This search asks which of 13 films with (11-20) faces that contain oxygen has an ionisation energy of 6.29 eV to within 0.10 eV. Candidates are calculated one by one with r2SCAN, using VASP. We took the structures as relaxed with PBEsol and did not relax them again. The table below lists the band gap of each candidate, taken from earlier calculations.

```
candidate        crystal structure                   film  band gap (eV)
CdO(11-20)                wurtzite                  5.4 Å            1.2
MgO(11-20)                wurtzite                  9.9 Å            3.8
YAlO3(11-20)                     –  8 Å, O at the surface            4.6
Zn3CdO4(11-20)                P3m1                  6.6 Å            1.5
LaLuCO(11-20)                  R3m                  7.1 Å            0.9
YCuSO(11-20)                   R3m                 11.4 Å            1.8
MgZn3O4(11-20)                P3m1                  6.5 Å            2.2
CaSb2O6(11-20)               P-31m                  7.9 Å            2.2
BeO(11-20)                wurtzite                  8.1 Å            6.8
KScO2(11-20)                  R-3m                  9.6 Å            3.2
Ag6TeO6(11-20)                 R-3                  5.1 Å            0.2
Y2ScAlO6(11-20)                  –  8 Å, O at the surface            4.2
CoAgO2(11-20)                 R-3m                  7.1 Å            0.1
```

Earlier results for films with (11-20) faces that contain oxygen show that those with a larger band gap mostly have a higher ionisation energy. This guides the choice of candidates. The first candidate is LaLuCO(11-20), and its ionisation energy comes out as 2.69 eV. This is too low, so we go to a crystal with a larger band gap: YAlO3(11-20), whose band gap is 4.6 eV. It gives 6.75 eV. A straight line through the last two points reaches the target at a band gap near 4.2 eV. The best match left is Y2ScAlO6(11-20), with a band gap of 4.2 eV, which gives 6.31 eV. This crystal is the one we were looking for.